Crystals that contain calcium: selection by formation energy

This search covers 10 crystals that contain calcium. The target is a formation energy of −3.065 eV/atom, within 0.100 eV/atom, calculated with PBE in GPAW for one candidate at a time.

Values of mean nearest-neighbour distance from prior calculations are available for all candidates:

| candidate | structure | mean nearest-neighbour distance (Å) |
|---|---|---|
| BaCaGa4 | Pmmm | 2.833 |
| Ca2ZrVS6 | P-3m1 | 2.503 |
| SrCaTiSnO6 | Pmmm | 2.140 |
| Ca2MgCdF8 | Pmm2 | 2.265 |
| Ca3Te2Se | P-6m2 | 3.122 |
| Rb2SrCaBr6 | P2_1/c | 3.065 |
| Ca2InGe | Fmmm | 3.083 |
| Ca2ZrTiO6 | P4/mmm | 2.126 |
| SrCaZrTiO6 | F-43m | 2.149 |
| CaMgTi2P4 | P4/mmm | 2.612 |

Previous calculations on crystals that contain calcium show a tendency for the formation energy to be higher when the mean nearest-neighbour distance is larger, and this informs the selection.

The calculation for Ca2ZrVS6, the first candidate, gives a formation energy of −1.351 eV/atom. As the value is above the target, Ca2ZrTiO6 is tried next, having a smaller mean nearest-neighbour distance (2.126 Å). It yields −3.078 eV/atom. This crystal fulfils the requirement. No further candidates are examined.